Which of 11 films that contain boron comes to a net spin moment per atom of 0.275 μB, within 0.040 μB, is found by calculating the candidates one after another with PBEsol in SIESTA.

For each of the candidates, the density of states near the Fermi level is known from previous calculations:

| candidate | crystal structure | film | DOS within 0.2 eV of the Fermi level (states/eV per atom) |
|---|---|---|---|
| Fe2B(101) | I4/mcm | 6.4 Å | 0.8 |
| FeB4(010) | Pnnm | 5.3 Å | 0.4 |
| Mn2GaB(010) | Pmn2_1 | 19.4 Å | 0.6 |
| FeCoB2(100) | Pmn2_1 | 9.0 Å | 0.6 |
| CoNiB(010) | Ima2 | 9.8 Å | 1.0 |
| CrB(001) | – | 9 Å, Cr at the surface | 0.7 |
| Fe3NiB2(110) | Fmm2 | 5.4 Å | 0.7 |
| Fe2MoB4(001) | Immm | 18.8 Å | 0.5 |
| CrB2(10-11) | P6/mmm | 9.6 Å | 0.5 |
| Ta2FeNiB4(001) | – | 8 Å, Fe at the surface | 0.5 |
| FeB(001) | Pnma | 9.9 Å | 0.7 |

Earlier results for films that contain boron show that those with a higher density of states near the Fermi level mostly have a larger net spin moment per atom as well. This trend guides the choice among the candidates. The first candidate is Fe3NiB2(110), whose net spin moment per atom comes out at 1.141 μB. To bring the value down toward the target, we take FeB4(010), with a lower density of states near the Fermi level of 0.4 states/eV per atom. Its result is 0.091 μB. The result is below the target. Turning to a crystal with a higher density of states near the Fermi level, we pick Fe2MoB4(001) (0.5 states/eV per atom) and get 0.289 μB. This result is within the tolerance, and so this crystal is the answer to the search.